# Screening crystals that contain lanthanum for a target mean nearest-neighbour distance

This memo tracks a search over 11 crystals that contain lanthanum. Target mean nearest-neighbour distance: 2.228 Å, within 0.030 Å. Runs use SevenNet-0 in SevenNet, one crystal at a time. For every candidate, the mean atomic mass is known in advance. It is given below.

| candidate | mean atomic mass (u) |
|---|---|
| LaFe2Pb2 (I4/mmm) | 133.0 |
| La2BiO2 (I4/mmm) | 103.8 |
| LaYAl2O6 (R-3) | 37.8 |
| LaLuO3 (Imma) | 72.4 |
| LiLaTi2O6 (Amm2) | 33.8 |
| LaCuSeO (P4/nmm) | 74.4 |
| KLaSn2O6 (I-42m) | 51.1 |
| LaGdAs2O8 (I-4m2) | 47.8 |
| LaScAl2O6 (I-42m) | 33.4 |
| LaIn3 (Cu3Au type) | 120.8 |
| NaLaHfPbO6 (F-43m) | 64.4 |

Earlier results on crystals that contain lanthanum are used here. In that group, the mean nearest-neighbour distance is mostly larger where the mean atomic mass is higher.

First candidate: La2BiO2. Its mean nearest-neighbour distance is 2.647 Å. The result is above target. We move to a lower mean atomic mass and pick LaLuO3 (72.4 u). Result: 2.229 Å. This is the crystal in question, and the search is done.